The aim is to find the strain along [001] under uniaxial stress at which GaIn2N3 (Cm) has a transverse strain of -0.695 %, within 0.080 %. The transverse strain is calculated with PET-MAD-S 1.6+D3(BJ) in UPET 0.3.1. The available settings are restricted to -2.4, -1.2, +1.2 and +2.4 %.

Starting point: +1.2 %, with a result of -0.381 %. So far the result is too high. It is known that a crystal that is stretched in one direction usually shrinks across it. The next setting is therefore +2.4 %, and it yields -0.751 %. With this result inside the tolerance of the target, the search is complete. Interpolated between the calculated points, exactly -0.695 % lies at about +2.22 %.